We look for a crystal among 11 crystals of three elements whose Debye temperature is 754 K, to within 20 K. Each candidate is calculated in turn with PET-OMat-S, using UPET.

Known values of the mean atomic mass for the candidates are collected in this table.

```
candidate          mean atomic mass (u)
ScInN2 (P2/m)                      46.9
Sc4GaN5 (C2/m)                     32.0
Ta5W2C7 (R-3m)                     96.9
LaGa5Fe (P4/mmm)                   77.6
Mg2CdBi2 (P-3m1)                  115.8
MoCS (Cmc2_1)                      46.7
ScGa5N6 (P-4m2)                    39.8
MgHgTe2 (I-42d)                   120.0
CrAlFe2 (Heusler)                  47.7
Cu2AgPt (Pmm2)                    107.5
CoNi2Ru (C2/m)                     69.3
```

The choice of candidates is guided by earlier results for crystals of three elements, in which a higher mean atomic mass mostly came with a lower Debye temperature. The first candidate is Cu2AgPt, and its Debye temperature comes out as 260 K. The result lies below the target. We therefore move to a lower mean atomic mass and calculate Sc4GaN5 (32.0 u), which yields 753 K. This crystal is the one sought, and the search ends with two runs in total.